Screening crystals that contain sulfur for a target longitudinal speed of sound

There are 10 crystals that contain sulfur. We need one with a longitudinal speed of sound of 5.29 km/s within 0.10 km/s. Each candidate is run separately with HSE06 in the unnamed code. From earlier calculations, the mean nearest-neighbour distance of every candidate is known. It is listed below.

```json
[
  {"candidate": "Al3CuP2S2", "structure": "P-4m2", "mean nearest-neighbour distance (Å)": 2.3233},
  {"candidate": "CdS", "structure": "rock salt", "mean nearest-neighbour distance (Å)": 2.7266},
  {"candidate": "Cd3PbS4", "structure": "Pm-3m", "mean nearest-neighbour distance (Å)": 2.7967},
  {"candidate": "Ga2CuPS2", "structure": "I-4m2", "mean nearest-neighbour distance (Å)": 2.3264},
  {"candidate": "SrMnSO6", "structure": "P312", "mean nearest-neighbour distance (Å)": 1.7754},
  {"candidate": "Ga2CuPSeS", "structure": "C222_1", "mean nearest-neighbour distance (Å)": 2.3428},
  {"candidate": "ZnS", "structure": "wurtzite", "mean nearest-neighbour distance (Å)": 2.3489},
  {"candidate": "AlAgS2", "structure": "P3m1", "mean nearest-neighbour distance (Å)": 2.4129},
  {"candidate": "La4TeSO4", "structure": "Cmmm", "mean nearest-neighbour distance (Å)": 2.5883},
  {"candidate": "Ga2SiS", "structure": "I-42d", "mean nearest-neighbour distance (Å)": 2.4004}
]
```

For crystals that contain sulfur, earlier results show a trend: those with a larger mean nearest-neighbour distance mostly have a lower longitudinal speed of sound. The search uses this. The first run is on Cd3PbS4. It gives 4.25 km/s. The value falls short. A crystal with a smaller mean nearest-neighbour distance should help. AlAgS2, at 2.4129 Å, gives 5.33 km/s. This is the crystal that was looked for. The search ends after two runs.